Si9Sn7 (R3m): finding the biaxial strain in the (0001) plane for a given density

Find the biaxial strain in the (0001) plane that brings the density of Si9Sn7 (R3m) to 4.325 g/cm³ within 0.020 g/cm³. Calculations use SevenNet-l3i5 in SevenNet. Restrict the search to -4.5, -3, -1.5 and 0 %, since these are the only settings at which runs can be carried out.

We start at 0 % and obtain 4.202 g/cm³. The value so far is too low. Since stretching a crystal usually lowers its density, the next setting to try is −3 %, which gives 4.368 g/cm³. The results at −3 % and 0 % bracket the target. At −1.5 %, between them, we obtain 4.285 g/cm³. The target of 4.325 g/cm³ falls between the results for −3 % and −1.5 %, which are adjacent settings, yet neither result is within the tolerance. We therefore report the closest, −1.5 %, at 4.285 g/cm³. Linear interpolation between the two places the target at roughly −2.2 %.